## Search among crystals that contain selenium for a given minimum direct gap

The question is which of 12 crystals that contain selenium has a minimum direct gap of 3.925 eV, within 0.100 eV. The minimum direct gap is calculated with G0W0@PBE in VASP 6.6.1, one candidate after the other. Structure relaxation was done with PBEsol prior to the calculations listed here.

Each candidate's mean atomic mass is already known. It is listed below.

| candidate | structure | mean atomic mass (u) |
|---|---|---|
| Cu2Se | Pn-3m | 69 |
| AgSbSe2 | P3m1 | 97 |
| Ga2Cu2SeS3 | C2 | 55 |
| MgGaSe2I | P2/m | 76 |
| KLiH2Se2 | P-4m2 | 34 |
| MgSe | rock salt | 52 |
| Ca4Te3Se | Pm-3m | 78 |
| Zn3TeSeS | P3m1 | 72 |
| BaSe3 | P-42_1m | 94 |
| NaYSe2 | R-3m | 67 |
| GeSe2 | I-42d | 77 |
| Zn3SeS2 | P3m1 | 57 |

In earlier results for crystals that contain selenium, the mean atomic mass and the minimum direct gap mostly move in opposite directions. A higher mean atomic mass points to a smaller minimum direct gap. This guides the search.

First we calculate Cu2Se. The minimum direct gap is 2.194 eV.

This falls short. The next candidate, MgSe, has a lower mean atomic mass of 52 u. Its result is 3.881 eV.

This is the crystal the search looked for.